Search among sheets that contain tungsten for a target minimum direct gap

We searched 11 sheets that contain tungsten for one with a minimum direct gap of 1.741 eV (within 0.030 eV). Candidates were calculated one after another with r2SCAN+D3(BJ) in GPAW 26.7.0. The table below lists the mean nearest-neighbour distance of each candidate, taken from earlier calculations.

\begin{tabular}{lrr}
\hline
candidate & form & mean nearest-neighbour distance (Å) \\
\hline
WMoTe4 & single layer & 2.73 \\
WMoSe4 & single layer & 2.53 \\
WSeS & single layer & 2.45 \\
W3MoSeS7 & 2 layers & 2.41 \\
WTeSe & 3 layers & 2.60 \\
W2TeS3 & single layer & 2.45 \\
WS2 & single layer & 2.41 \\
WTeS & single layer & 2.52 \\
W2Se3S & single layer & 2.47 \\
WAsBr & single layer & 2.58 \\
WSe2 & 2 layers & 2.53 \\
\hline
\end{tabular}

Earlier results for sheets that contain tungsten showed that those with a larger mean nearest-neighbour distance mostly have a smaller minimum direct gap. This guided the choice of candidates.

We started with WSeS, which gave 1.846 eV. The value was above the target. We moved to a larger mean nearest-neighbour distance and took W2Se3S (2.47 Å), which gave 1.746 eV. So this was the crystal in question, found after two runs.